### Biaxial strain in the (001) plane and the volume per atom of FeSbO2F2 (C2/c)

For FeSbO2F2 (C2/c), the biaxial strain in the (001) plane is varied until the volume per atom lies within 0.030 Å³ of 13.320 Å³. The volume per atom at each setting is calculated with r2SCAN in VASP. Runs are available only at -1.6, -0.8, 0, +0.8 and +1.6 %.

A first calculation at 0 % yields 13.114 Å³. The last result is too low. Given that stretching a crystal usually gives it more volume, the search continues with +1.6 %. The result there is 13.419 Å³.

The last two results, joined by a straight line, point to about +1.08 %. We run the nearest available setting, +0.8 %, and obtain 13.265 Å³. No setting meets the target. The neighbours +0.8 % and +1.6 % bracket 13.320 Å³ without either falling within the tolerance. +0.8 % comes closest, at 13.265 Å³, and linear interpolation places the target near +1.09 %.